Here is how I found the biaxial strain in the (001) plane at which OsSe2 (Pa-3) has a mean nearest-neighbour distance of 2.4471 Å, to within 0.0030 Å. All runs were done with MACE-MPA-0 in MACE 0.3.16. I should add that I can only run the calculations at -3.6, -2.4, -1.2 and 0 % and at nothing in between.

At 0 %, the first calculation came out at 2.4850 Å. Since the value was too high and stretching a crystal usually moves its atoms apart, the sensible next step was -2.4 %. It gave 2.4453 Å. This run, at -2.4 %, gave 2.4453 Å, which is close enough to 2.4471 Å, and so two runs were enough. Interpolating between the runs, exactly 2.4471 Å would be reached at about -2.29 %.